In this example, the biaxial strain in the (0001) plane is sought at which the band gap of GaIn3Se2S2 (R3m) reaches 0.32 eV, within 0.01 eV. The question is answered by calculations with PBEsol+D3(BJ) in SIESTA 5.4.2. The crystal structures used here had been relaxed beforehand with a different method, r2SCAN+D3(BJ). The choice of settings is limited, since a run can be set up only at 0, +0.8, +1.6 and +2.4 %.

To begin with, a calculation is made at 0 %. It gives 0.50 eV. A value that is too high was found at the first setting, which lies at the edge of the available range. All remaining candidates are on one side of it. +0.8 % is therefore chosen, and the result is 0.39 eV.

A straight line through the last two runs reaches the target at about +1.31 %. The nearest setting available is +1.6 %, where 0.32 eV is obtained. The required accuracy has been reached, and the search is finished with three runs.